# Target band gap in crystals of space group Cm that contain sulfur

Which of 12 crystals of space group Cm that contain sulfur has a band gap of 1.275 eV, within 0.070 eV? We calculate the band gap for one candidate at a time with LDA in Quantum ESPRESSO 7.5. The structures used here come from an earlier relaxation with r2SCAN. Candidates and their known mean atomic mass:

| candidate | mean atomic mass (u) |
|---|---|
| GaCd2AgSeS3 | 72 |
| Zr2Si2SO7 | 32 |
| Tl3AsSeS2 | 119 |
| Zn3Cd5Se4S4 | 75 |
| ZnCd4SeS4 | 72 |
| Hg2TeS | 140 |
| Mg5Zn3Se4S4 | 48 |
| Hg2SeS | 128 |
| Hf5SN5O | 84 |
| Ge3Sb2Te3SeS2 | 90 |
| Zn4CdSeS4 | 58 |
| Ge3Sb2Te3Se2S | 94 |

The choice follows a trend seen in earlier results for crystals of space group Cm that contain sulfur. When the mean atomic mass is higher, the band gap is mostly smaller.

First we calculate Hg2SeS. The band gap is 0.000 eV. Below the target, so we move to a lower mean atomic mass. GaCd2AgSeS3 has 72 u and gives 0.592 eV. Too low. We pick a candidate with a lower mean atomic mass, Mg5Zn3Se4S4 (48 u). The result is 1.698 eV. By a straight line through the last two points, the target lies at a mean atomic mass near 57 u. We pick Zn4CdSeS4, with 58 u. It gives 1.317 eV. This is the one that was looked for. The search stops after four runs.